At which pressure does the volume per atom of Ga2CO (P3m1) reach 12.15 Å³, within 0.04 Å³? We answer this with PBE calculations in Quantum ESPRESSO. We can run the calculation only at 0, 2.5, 5, 7.5 and 10 GPa.

We begin at 0 GPa and obtain 12.81 Å³. So far the value is too high. Given that pressure lowers the volume per atom, the search turns to 2.5 GPa, where the calculation yields 12.58 Å³. From a linear estimate through the last two points, the target lies at about 7.2 GPa. At 7.5 GPa, the closest available setting, the calculation gives 12.16 Å³. The result is close enough to the target of 12.15 Å³, so no further run is needed.